**Screening of crystals that contain germanium by formation energy**

Calculations with MACE-MPA-0 in MACE 0.3.16 were performed for one candidate at a time, in order to identify among 11 crystals that contain germanium one whose formation energy is -0.3971 eV/atom, within 0.0700 eV/atom. Values of the volume per atom, obtained in earlier calculations, are available for all candidates and are listed below.

```
candidate            volume per atom (Å³)
ZnCdSiGeO6 (Pc)                       9.7
SiGe5Sn4 (R3m)                       27.6
HfSiGeSe6 (P2)                       38.8
MgGeO3 (R-3)                         10.1
CdCoNiGe (P4mm)                      13.8
Cd4SiGeO8 (I-4)                      14.7
Pd2Si3Ge (Pn-3m)                     17.1
CoNiPd2Ge2 (P-6m2)                   13.4
Ti2Pt2SiGe (Pmn2_1)                  15.4
HfTiSi2Ge2 (C2)                      16.0
SrGe4 (I4/mmm)                       23.3
```

Earlier results for crystals that contain germanium show that those with a larger volume per atom mostly have a higher formation energy. This relation was used to guide the choice of candidates. For SiGe5Sn4, the first candidate, the calculation gave 0.0848 eV/atom. As the value exceeded the target, SrGe4, whose volume per atom is smaller at 23.3 Å³, was calculated next and gave -0.2113 eV/atom. A crystal with a smaller volume per atom was needed after this high value, and Pd2Si3Ge, at 17.1 Å³, was calculated, giving -0.1558 eV/atom. For Pd2Si3Ge, the value departed from the target, showing that the volume per atom is not all that matters. The search went on. A crystal with a smaller volume per atom was needed after this high value, and Cd4SiGeO8, at 14.7 Å³, was calculated, giving -1.7269 eV/atom. By a linear estimate from the two latest results, the target corresponds to a volume per atom of about 16.7 Å³. The closest remaining candidate, HfTiSi2Ge2 at 16.0 Å³, yielded -0.4299 eV/atom. With this, the sought crystal was found after five runs in total.